For RbI (rock salt) we seek the share of Rb replaced by Cs that brings its longitudinal speed of sound to 2.173 km/s, allowing a tolerance of 0.010 km/s. The calculations are run with PBEsol in Quantum ESPRESSO 7.5. Only the settings 0, 25, 50, 75 and 100 % can be computed. Intermediate values are not available.

The opening run is made at 100 %, and it returns 2.034 km/s. With the first run made at a limit of the range and its value too low, settings on only one side are left for consideration. 75 % is selected next. The result is 2.078 km/s. A linear estimate from the last two runs puts the target at roughly 21 %. The nearest setting we can use is 25 %, and there the result is 2.177 km/s. This lies within the tolerance, so we are finished after three runs.